Target band gap among crystals of space group Cm that contain sulfur

Task: find which of 8 crystals of space group Cm that contain sulfur has a band gap of 0.699 eV, within 0.040 eV. The band gap is calculated for one candidate at a time with rev-vdW-DF2 in VASP. Structure relaxation was done separately, with PBEsol.

Known mean atomic mass for all candidates:

| candidate | mean atomic mass (u) |
|---|---|
| Li2HgSnSe3S | 75.3 |
| Ge3TeSeS | 76.1 |
| Au2HgSnSe3S | 122.8 |
| Na2HgSnSe3S | 79.3 |
| AlGaS3 | 38.6 |
| Al2Ga2Se3S3 | 52.7 |
| AlGaSeS2 | 48.0 |
| Ag2HgSnSe3S | 100.5 |

Among crystals of space group Cm that contain sulfur, earlier results show that a higher mean atomic mass mostly goes with a smaller band gap. This guides the choice of candidates.

Li2HgSnSe3S comes first and gives 0.893 eV.

To lower the result, Na2HgSnSe3S is tried, with a higher mean atomic mass of 79.3 u. It gives 0.299 eV.

The result lies below the target, so the search moves to a lower mean atomic mass. Ge3TeSeS, at 76.1 u, gives 0.319 eV.

The search ended without a match. Based on the results so far and the search rule, the wanted crystal should have a mean atomic mass between 75.3 u and 76.1 u, but no untried candidate falls in that range. The closest result was that of Li2HgSnSe3S, at 0.893 eV.